### Locating the share of Ga replaced by Al that yields the required band gap in LiGaO2 (Pna2_1)

The aim is to find the share of Ga replaced by Al at which the band gap of LiGaO2 (Pna2_1) reaches 4.160 eV, to within 0.090 eV. This is determined from calculations with PBEsol in SIESTA. Before these calculations, the structures had been relaxed using r2SCAN. Calculations are available only at 0, 25, 50, 75 and 100 %.

A first run at 25 % yields 3.683 eV. The result falls short of the target, and a second point is needed to see which way to go. At 0 % the value is 3.274 eV. The last two runs, joined by a straight line, reach the target at approximately 54 %. The next run is therefore at 50 %, which gives 4.148 eV. This meets the target within the tolerance, so the search is complete after three runs.

All runs described above are listed below in the order in which they were carried out.

| share replaced (%) | band gap (eV) |
|---|---|
| 25 | 3.683 |
| 0 | 3.274 |
| 50 | 4.148 |